## Mean nearest-neighbour distance across crystals of space group Cm

The question is which of 15 crystals of space group Cm has a mean nearest-neighbour distance of 2.704 Å, within 0.030 Å. I calculated the mean nearest-neighbour distance for one candidate at a time, with PET-OMat-S in UPET 0.3.1.

Below is the mean atomic mass of each candidate, known before the search.

| candidate | mean atomic mass (u) |
|---|---|
| Sc2AlInN4 | 36 |
| Fe2CoNiB2 | 42 |
| Al5Sb3AsP | 61 |
| Ta3Te5Se | 140 |
| SiGe2Pb | 95 |
| ZrNb2MoN4 | 54 |
| Zn3Al3AsP2S3 | 43 |
| CrPdPt3 | 149 |
| In8SbP7 | 79 |
| GaIn4Sb5 | 114 |
| Si3Ge3Sn2 | 67 |
| Al3GaB2As6 | 52 |
| Si7SnC4 | 30 |
| MgNiSe2 | 60 |
| Nb5VN3 | 62 |

Earlier results for crystals of space group Cm show that those with a higher mean atomic mass mostly have a larger mean nearest-neighbour distance. I used that to choose among the candidates.

The first candidate is Nb5VN3. Its mean nearest-neighbour distance comes out as 2.112 Å.

That is too low. So the next candidate has a higher mean atomic mass: CrPdPt3, at 149 u. It gives 2.741 Å.

The last two results, on a straight line, reach the target at a mean atomic mass near 144 u. Among the candidates left, Ta3Te5Se is nearest with 140 u. It comes out at 2.723 Å.

That settles it, after three runs in total.